The aim is to identify the shear strain between [1-100] and [0001] for which the minimum optical phonon frequency of HgSnCO (R3m) equals 29.85 cm⁻¹ to within 0.50 cm⁻¹. This is addressed by calculations with the unnamed code at the r2SCAN level. Runs can be carried out at 0, +1.8, +3.6 and +5.4 % and at no other settings.

The initial run is performed at 0 % and gives 33.10 cm⁻¹. With the first run placed at the extreme setting and its value too high, all remaining candidates lay on one side. Of these, +1.8 % was calculated next and yielded 32.71 cm⁻¹. The previous step went in the right direction but not far enough. The next calculation is therefore performed further on, at +3.6 %, and gives 29.63 cm⁻¹. The result therefore agrees with the target of 29.85 cm⁻¹ within the tolerance, so no further runs were made. In total, three runs were required. By interpolating between the calculated points, a setting of about +3.47 % is estimated for a value of exactly 29.85 cm⁻¹.